The question was at which biaxial strain in the (001) plane the minimum direct gap of Si3GeO8 (Cmmm) comes to 3.393 eV, within 0.009 eV. We answered it with PBEsol calculations in SIESTA 5.4.2. Calculations are available only at -0.5, 0, +0.5 and +1 %.

We started at 0 % and obtained 3.453 eV. Since one run alone gives no direction and the value was too high, a second run followed at +1 %. It yielded 3.331 eV. From the last two runs, a linear estimate puts the target at about +0.49 %. The run at the nearest setting, +0.5 %, yielded 3.390 eV. This meets the tolerance. In total, the search required three runs.